The search covers 14 crystals of space group I-42d. For each candidate, the unnamed code calculates the volume per atom with r2SCAN. The target is 15.5 Å³, with a tolerance of 0.4 Å³. Each candidate's mean atomic mass is available before the search starts. The values are as follows.

```
candidate  mean atomic mass (u)
SiO2                       20.0
GaCuSe2                    72.8
CdGeAs2                    83.7
CO2                        14.7
SiS2                       30.7
ZnGaAs2                    71.2
ZnGeP2                     50.0
AgInTe2                   119.5
PbO2                       79.7
CdSb2C                     92.0
ZnSnP2                     61.5
Ga2SbAs                    84.0
SnO2                       50.2
CdSiP2                     50.6
```

In earlier results for crystals of space group I-42d, the mean atomic mass and the volume per atom mostly rise together. Candidates with a higher mean atomic mass are therefore expected to have a larger volume per atom. This guides the choice.

ZnSnP2 is calculated first. It gives 22.6 Å³. Since the value is too high, the next crystal needs a lower mean atomic mass. SiS2 has a mean atomic mass of 30.7 u. Its calculated value is 22.4 Å³. The value is too high. CO2 is calculated next, because its mean atomic mass of 14.7 u is lower. The result is 7.6 Å³. The linear estimate through the last two points is a mean atomic mass of about 23.2 u. No remaining candidate matches it exactly. SiO2 is nearest, at 20.0 u, and gives 14.9 Å³. The interval for the wanted mean atomic mass is now bounded by 20.0 u and 30.7 u. This interval follows from the results so far and the search rule. No untried candidate lies inside it, so the search ends here. In total, four runs were made. The nearest value came from SiO2, at 14.9 Å³.